At which share of Ge replaced by Sn does the lattice parameter c of WSiGe (Cmmm) come to 4.6827 Å? We accept results within 0.0030 Å. The calculations use SevenNet-l3i5 in SevenNet. Only the following settings are possible for the runs: 0, 8.33, 12.5 and 25 %.

The first result, at 25 %, is 4.7319 Å. The search started at one end of the range, and the result was too high. That leaves only the settings on one side. I chose 8.33 % for the next run. The result was 4.6827 Å. So the target of 4.6827 Å is met within the tolerance. It took two runs.